I wanted to find out which of 12 crystals of space group Pmn2_1 had a mean nearest-neighbour distance of 2.10 Å, within 0.03 Å. The candidates were calculated one at a time with optB88-vdW in CP2K 2026.2. The table below gives the mean atomic mass of every candidate, which was known before the search.

| candidate | mean atomic mass (u) |
|---|---|
| SnO | 67.35 |
| SnPbCl4 | 77.95 |
| WSe2 | 113.93 |
| Sn2AsF | 82.83 |
| PbO | 111.60 |
| Sn2PF | 71.85 |
| SiCN2 | 17.03 |
| GeSnTe2 | 111.63 |
| HfNF | 70.50 |
| Ga2AsN | 57.09 |
| TiPtSi2 | 74.78 |
| Sn2NF | 67.61 |

Earlier results showed a trend for crystals of space group Pmn2_1: those with a higher mean atomic mass mostly had a larger mean nearest-neighbour distance. This guided which candidate was tried.

I started with Sn2PF, which gave 2.49 Å. This was too high, so a crystal with a lower mean atomic mass was chosen next: SnO, whose mean atomic mass was 67.35 u. It gave 2.17 Å. The value was too high. The next candidate therefore had a lower mean atomic mass: Ga2AsN, with 57.09 u, which gave 2.12 Å. This identified the crystal that had been sought, so no more candidates were checked.